Finding a crystal with a chosen effective electron mass among crystals that contain tellurium

Which of 8 crystals that contain tellurium has an effective electron mass of 0.399 mₑ, within 0.009 mₑ? We calculate the effective electron mass for one candidate at a time, using mBJ in VASP. These results rest on structures relaxed with HSE06, which is another method than the one used here.

We start from values found in earlier calculations. The following table gives the minimum direct gap for each candidate.

```
candidate           minimum direct gap (eV)
Ag2HgSiTe3Se (Cm)                      0.74
LiAl2AgTe4 (I-4)                       2.64
Al5Sb3Te3 (Pmm2)                       1.39
AlAgTe2 (I-42d)                        2.02
GeTe2 (P4_12_12)                       1.43
Ag2HgSiTe3O (Cm)                       1.23
BeTe (zinc blende)                     4.18
Ag2HgSiTe3S (Cm)                       0.97
```

In earlier results for crystals that contain tellurium, crystals with a larger minimum direct gap mostly show a larger effective electron mass. The choice of candidate follows this trend.

First in line is Al5Sb3Te3. The calculated effective electron mass is 0.240 mₑ. The result falls short of the target. So we look for a larger minimum direct gap and take LiAl2AgTe4, with 2.64 eV. Its result is 0.248 mₑ. Too low. To bring the value up, we move to a larger minimum direct gap. The next candidate is BeTe with 4.18 eV, and it gives 0.401 mₑ. We are now within the tolerance, so this is the crystal the search was meant to find.